The question addressed here is at which biaxial strain in the (010) plane the density of CdSnO3 (C2/m) equals 6.82 g/cm³ to within 0.01 g/cm³. Calculations with LDA in CP2K 2026.2 are used to answer it. The available runs are restricted to the settings -1, 0, +1 and +2 %.

The first run, at -1 %, gives 7.01 g/cm³.
As the current value is too high and stretching a crystal usually lowers its density, the search moves to +1 %. The result there is 6.82 g/cm³.
The run at +1 % gives 6.82 g/cm³ and thus meets the target of 6.82 g/cm³, after two runs.